Which biaxial strain in the (100) plane gives MnCo6Pt (P4/mmm) a mean nearest-neighbour distance of 2.463 Å, within 0.001 Å? To find out, we calculate the mean nearest-neighbour distance with PBEsol in GPAW at several settings. We can carry out runs at -0.75, 0, +0.75 and +1.5 % and at no other settings.

We begin at 0 % and obtain 2.460 Å. So far the value is too low. Physics gives a clear hint here: stretching a crystal usually moves its atoms apart. Following that hint, we move to +0.75 % and obtain 2.463 Å. This is within the tolerance, and the search ends here after two runs.